Target band gap in crystals of space group Fm-3m

The question is which of 13 crystals of space group Fm-3m reaches a band gap of 2.213 eV, with a tolerance of 0.100 eV. Candidates are calculated individually with PW91 in VASP.

The formation energy of each candidate is known from earlier calculations and is listed below.

| candidate | formation energy (eV/atom) |
|---|---|
| TiCd2SiO6 | −2.07 |
| TaTlPb2O6 | −1.61 |
| YAg2AuCl6 | −0.79 |
| Ba2ZrHfO6 | −3.43 |
| Ti3Sn | −0.18 |
| Zr3Sn | −0.21 |
| Hf3Sn | −0.01 |
| Ba2NbRuO6 | −2.54 |
| BaCaRu2O6 | −1.80 |
| Ca2OsH6 | −0.63 |
| K2YAuCl6 | −1.71 |
| Ca2TiSiO6 | −3.09 |
| ScTaPb2O6 | −2.46 |

The candidates are crystals of space group Fm-3m. For such crystals of space group Fm-3m, earlier results link a higher formation energy with a smaller band gap in most cases. The choice relies on this link. Starting with Ba2NbRuO6, the result is 0.000 eV. Since the value is below the target, a crystal with a lower formation energy is chosen next. This is Ba2ZrHfO6 (−3.43 eV/atom), which gives 3.303 eV. On a linear estimate, the target corresponds to a formation energy of about −3.14 eV/atom. Among the candidates not yet tried, Ca2TiSiO6 is closest with −3.09 eV/atom. Its result is 2.409 eV. The search ends without a match. Judging from the results so far and the rule guiding the search, the wanted crystal should have a formation energy between −3.09 eV/atom and −2.54 eV/atom, but none of the remaining candidates falls in that range. The closest result was that of Ca2TiSiO6, at 2.409 eV.